**Finding the strain along [100] under uniaxial stress for a target minimum direct gap in SiO2 (rutile)**

This search concerns SiO2 (rutile) and its minimum direct gap. The target is 7.707 eV, with a tolerance of 0.010 eV. The setting to vary is the strain along [100] under uniaxial stress, and the runs use HSE06 in VASP 6.6.1. Before these calculations, the structures were relaxed with another method. That method was r2SCAN. Runs can be carried out at -3, -2, -1 and 0 % and at no other settings.

The first setting tried is 0 %. The calculation gives 7.645 eV. The first run was made at a setting at one end of the range, and its value was too low, so only settings on one side remain. The next run therefore uses −2 %, which gives 7.782 eV.

A linear estimate from the last two runs puts the target near −0.9 %. The closest setting that can be used is −1 %. The run there gives 7.708 eV. This is within the tolerance of the target. The search stops here.